At which biaxial strain in the (0001) plane does the mean nearest-neighbour distance of MgZnO2 (P-6m2) come to 2.018 Å, within 0.004 Å? This is answered with calculations in SIESTA, using optB88-vdW. The only settings that can be computed are -3, -2, -1 and 0 %.

The search starts at 0 %. The result is 2.026 Å. The current value is too high. From physics, stretching a crystal usually moves its atoms apart. The search therefore moves to -1 %. This run gives 2.005 Å. Settings -1 % and 0 % sit next to each other in the range. Their results bracket the target of 2.018 Å. Yet both are outside the tolerance. We report 0 % as the closest, with 2.026 Å. A linear estimate between them gives about -0.4 %.